This search asks which pressure gives NbRuN2 (P4/mmm) a maximum zone-centre phonon frequency without LO shift of 480 cm⁻¹, to within 2 cm⁻¹. Each step is a PBE calculation in the unnamed plane-wave code. We can compute the crystal only at 0, 3, 6, 9 and 12 GPa.

The first run, at 3 GPa, gives 470 cm⁻¹. We are below the target but cannot yet tell which way to move, so the next run uses 0 GPa and returns 460 cm⁻¹. A straight line through the last two runs reaches the target at about 6.0 GPa. The nearest available setting is 6 GPa, and it gives 479 cm⁻¹. This result lies close enough to the target of 480 cm⁻¹, and the search ends after three runs.